### Screening of crystals of space group P4/mmm by density

Among 12 crystals of space group P4/mmm, one with a density of 6.493 g/cm³, within 0.400 g/cm³, was sought. Each candidate was calculated in turn with PBE in the unnamed code.

Each candidate's mean atomic mass, known beforehand, is given in the table below.

| candidate | mean atomic mass (u) |
|---|---|
| W3C2 | 115.11 |
| YSnSbC2 | 70.68 |
| Ta5W | 181.43 |
| LaTiH3 | 37.96 |
| Tl3MoSb2 | 158.77 |
| BeBC4 | 11.31 |
| K3Ge | 47.48 |
| TiB2 | 23.16 |
| AlBN | 17.27 |
| Si2Sn | 58.29 |
| Cs2Ta2AlPt | 141.63 |
| RuSi6 | 38.51 |

Earlier results for crystals of space group P4/mmm showed that those with a higher mean atomic mass mostly had a higher density. This guided the choice of candidates.

1. The first candidate was K3Ge, with a density of 1.879 g/cm³.
2. Since the value fell short of the target, W3C2, with its higher mean atomic mass of 115.11 u, was taken next, giving 12.256 g/cm³.
3. From the last two results, a linear estimate placed the target near a mean atomic mass of 77.55 u. The candidate closest to this, YSnSbC2 with 70.68 u, gave 5.275 g/cm³.

Across three runs, the best result was 5.275 g/cm³, obtained for YSnSbC2. The results and the rule guiding the search indicated that the wanted crystal should have a mean atomic mass between 70.68 u and 115.11 u. Since no untried candidate lay in that range, the search was ended there.